**Finding the right biaxial strain in the (001) plane for a chosen effective hole mass in SiGeO4 (P-42_1m)**

The goal is an effective hole mass of 1.32 mₑ for SiGeO4 (P-42_1m), give or take 0.01 mₑ. The question is what biaxial strain in the (001) plane gets there. We use r2SCAN calculations in VASP 6.6.1 to find out. Runs were possible at a fixed set of settings only. These were -0.8, 0, +0.8 and +1.6 %.

We start at 0 %. The result is 1.29 mₑ. The result is below the target. We need a second point to learn the direction. At −0.8 %, we get 1.26 mₑ. Fitting a straight line to the last two runs gives about +0.80 %. So the next run is at +0.8 %. It gives 1.32 mₑ. That is within the tolerance, and the search ends.